For a set of 11 crystals that contain magnesium, the task is to find one with a minimum direct gap of 6.446 eV, within 0.100 eV. Candidates are calculated one by one with LDA in FLEUR MaX-R8.1. The calculations used crystal structures that had been relaxed beforehand with PBE. For every candidate, the mean atomic mass is known beforehand, as shown below.

```
candidate   structure  mean atomic mass (u)
CaMg2Bi2        P-3m1                 101.3
MgCd2Te3       P6_3mc                 105.3
MgF2           rutile                  20.8
MgCd3S4          Amm2                  61.2
MgZnO2          P-4m2                  30.4
MgZrN2           R-3m                  35.9
LaLuMgO4         I4mm                  57.5
Mg3CdO4            Cm                  31.2
CaMg2Sb2        P-3m1                  66.4
MgZnSe2          R-3m                  61.9
MgZn2CdTe4       P3m1                  97.2
```

Among crystals that contain magnesium, a higher mean atomic mass has mostly come with a smaller minimum direct gap in earlier results. The search used this to decide which candidate to try. MgZrN2 is calculated first, with a result of 2.001 eV. The value lies below the target. The next candidate, MgF2, has a lower mean atomic mass of 20.8 u and gives 6.464 eV. The search stopped here, since this crystal gives the required value within the tolerance.